**Adjusting share of Os replaced by Ru to reach a chosen shear modulus for OsSi (CsCl type)**

Runs with PBEsol in VASP 6.6.1 are used to pin down the share of Os replaced by Ru at which the shear modulus of OsSi (CsCl type) equals 136.21 GPa, to within 1.00 GPa. For reference, the available settings are 0, 25, 50, 75 and 100 %, and no others.

A first calculation at 100 % comes out at 119.63 GPa. As the opening run used the end-most setting and the result was too low, the search can only go one way from here. 75 % gave 123.86 GPa.

The last two runs, joined by a straight line, point to roughly 2 %. Running at 0 %, the nearest available, gives 141.29 GPa. Drawing a straight line through the last two points puts the target near 22 %. We run the nearest available setting, 25 %, and get 135.51 GPa. Inside the tolerance, so no further runs are needed. Four runs in all.